Among 14 crystals of four elements, the aim was to find one with a band gap of 0.69 eV, within 0.10 eV. Each candidate was calculated separately with r2SCAN+rVV10 in the unnamed code. The table below lists the formation energy of each candidate, taken from earlier calculations.

```
candidate     structure  formation energy (eV/atom)
NbMoSeS3             Pm                      -1.102
KHf2BiO6          I-42m                      -2.895
Zr2TiPb3O9         Amm2                      -2.704
ScGa3GeTe7         P3m1                      -0.426
ScAl3Ga2N6         C2/m                      -1.178
HfTiSn2O6          Pmm2                      -2.606
HfVSn2O8           Immm                      -2.554
ZrSn2Pb3O9        P-3m1                      -2.016
Co3Mo3Si2Ge2         Pm                      -0.100
MnCd2Re5Ge4        Cmmm                       0.322
La4TeSO4           Cmmm                      -3.375
Ni3PtSi3Ge           Pm                      -0.468
SnBiSbTe4          R-3m                      -0.226
MgZn2Cd3O6         P31m                      -1.585
```

Since earlier results for crystals of four elements mostly paired a higher formation energy with a smaller band gap, this was used to decide which candidate to try.

The first calculation was for SnBiSbTe4, and the result was 0.54 eV.

Since the result was below the target, I moved to a lower formation energy and took ScGa3GeTe7 (-0.426 eV/atom). This gave 0.00 eV.

The result for ScGa3GeTe7 did not follow the rule of thumb and moved away from the target. Other factors besides the formation energy must have played a part, and the search went on. Because the result was too low, the search turned to a lower formation energy. NbMoSeS3, with a formation energy of -1.102 eV/atom, gave 0.00 eV.

To bring the value up, a candidate with a lower formation energy was needed. The choice was MgZn2Cd3O6, at -1.585 eV/atom, and its result was 0.72 eV.

This met the target: MgZn2Cd3O6 gave 0.72 eV, and four runs had been needed in total.